Pressure and the lattice parameter a of Ru2BiAsO6 (R3): locating a target value

Exercise: at which pressure does the lattice parameter a of Ru2BiAsO6 (R3) reach 5.607 Å, within 0.003 Å? We answer this with calculations using PBEsol in VASP 6.6.1. Only the following settings can be computed: 0, 3, 6 and 12 GPa.

At 0 GPa, the first calculation gives 5.625 Å. The value so far is too high. We know that pressure usually shortens the lattice parameters. So the next setting is 6 GPa, on the side this points to. It gives 5.587 Å. By a linear estimate, the target is reached at about 2.8 GPa. We take 3 GPa, the nearest setting. The run gives 5.605 Å. The result lies within the tolerance. We are done after three runs.